Which pressure puts the mean nearest-neighbour distance of CdHgS2 (P3m1) at 2.503 Å, within 0.003 Å? Calculations with PET-OMAD-S in UPET settle it. Runs are only available at 0, 2, 4 and 6 GPa.

Starting at 4 GPa: 2.481 Å. Since pressure usually brings the atoms closer together and the value so far is too low, 2 GPa is the next setting to try. It gives 2.504 Å. That is within the tolerance, so the search stops here. An interpolation between the runs puts exactly 2.503 Å at about 2.09 GPa.